The aim is to find the biaxial strain in the (001) plane that brings the density of ZrSnPb2O6 (Pmm2) to 8.32 g/cm³, within 0.01 g/cm³. We answer this with r2SCAN in the unnamed plane-wave code. The available settings are limited to -1, 0, +1 and +2 %.

We start at 0 % and obtain 8.42 g/cm³. So far the result is too high. From physics, stretching a crystal usually lowers its density. This points to +1 %, and the run gives 8.32 g/cm³. This lies within the tolerance of the target, and the search ends here.